At which strain along [001] under uniaxial stress does the volume per atom of Ta3Si (P4_2/n) come to 16.72 Å³, within 0.01 Å³? Calculations with r2SCAN in the unnamed code are used to answer this. The available settings are limited to -1.6, -0.8, 0, +0.8 and +1.6 %.

Starting at 0 %, the result is 16.78 Å³.

So far the result is too high. It is known that stretching a crystal usually gives it more volume. This points to −0.8 % as the next setting, and it gives 16.72 Å³.

This is within the tolerance, and the search ends here.